Among 9 crystals of space group R-3m, a crystal with a volume per atom of 10.605 Å³, within 0.400 Å³, is sought. Each volume per atom comes from an r2SCAN calculation in the unnamed code, done one candidate after another. For every candidate, the mean atomic mass is known in advance:

| candidate | mean atomic mass (u) |
|---|---|
| CdCN2 | 38 |
| InCu | 89 |
| Ga13Ge2 | 70 |
| Ca3La3Pb2 | 119 |
| CaPd4O8 | 46 |
| Ni3Pb2S2 | 94 |
| CdGeN2 | 53 |
| CdSiN2 | 42 |
| Sc4AlN5 | 28 |

Among crystals of space group R-3m, a higher mean atomic mass has mostly gone with a larger volume per atom in earlier results. The search uses this as a guide.

The first candidate is CdGeN2, with a volume per atom of 16.287 Å³. Sc4AlN5 follows, as its mean atomic mass of 28 u is lower and the last result was too high. The result is 10.754 Å³. This is within the tolerance of the target, so this crystal is the one sought.